# Finding the biaxial strain in the (0001) plane at which GaAlN2 (P3m1) reaches a target volume per atom

To find out at which biaxial strain in the (0001) plane the volume per atom of GaAlN2 (P3m1) equals 11.19 Å³ to within 0.03 Å³, a series of PBE+D3 calculations was run in VASP 6.6.1. Only the settings -2, -1, 0, +1 and +2 % were available for the runs.

The search begins at 0 %, where the result is 11.03 Å³.

It is known that stretching a crystal usually gives it more volume. As the current value was too low, this pointed towards +1 %, and that run returned 11.19 Å³. This meets the target of 11.19 Å³ within the tolerance, which brought the search to an end.